How the mean nearest-neighbour distance of W3Si4Ge2 (Fmm2) depends on biaxial strain in the (010) plane: status of the search

The question for W3Si4Ge2 (Fmm2) is at which biaxial strain in the (010) plane its mean nearest-neighbour distance reaches 2.6120 Å, within 0.0020 Å. I am answering it with r2SCAN calculations in VASP. For this question I am limited to the settings -1.6, -0.8, 0, +0.8 and +1.6 %, and I cannot place runs between them.

I started at 0 %, which gives 2.6013 Å. The value so far was too low. Since stretching a crystal usually moves its atoms apart, I moved to +0.8 %, on the side this points to, and obtained 2.6065 Å. A straight line through the last two runs reaches the target at about +1.65 %. The nearest available setting is +1.6 %, which gives 2.6113 Å. With that, the target of 2.6120 Å is met within the tolerance, after three runs in total.